### Choosing from crystals with the wurtzite structure on the basis of elastic constant C12

This entry seeks a crystal with an elastic constant C12 of 129 GPa, within 1 GPa, among 9 crystals with the wurtzite structure. Each candidate is calculated in turn with PBEsol, using VASP. The following table gives, for each candidate, the mean nearest-neighbour distance as found in earlier calculations.

| candidate | mean nearest-neighbour distance (Å) |
|---|---|
| AlAs | 2.46 |
| GaAs | 2.45 |
| CuBr | 2.41 |
| CuO | 1.90 |
| MgS | 2.44 |
| BAs | 2.06 |
| InAs | 2.64 |
| ZnSe | 2.44 |
| MgSe | 2.57 |

For crystals with the wurtzite structure, earlier calculations indicate that the elastic constant C12 is mostly lower where the mean nearest-neighbour distance is larger. The selection of candidates follows this trend. The first candidate is MgSe, with an elastic constant C12 of 41 GPa. The result falls short of the target. The next candidate is therefore CuO, whose mean nearest-neighbour distance is smaller at 1.90 Å, and it yields 129 GPa. This crystal meets the target within the tolerance and is the one sought, found after two runs.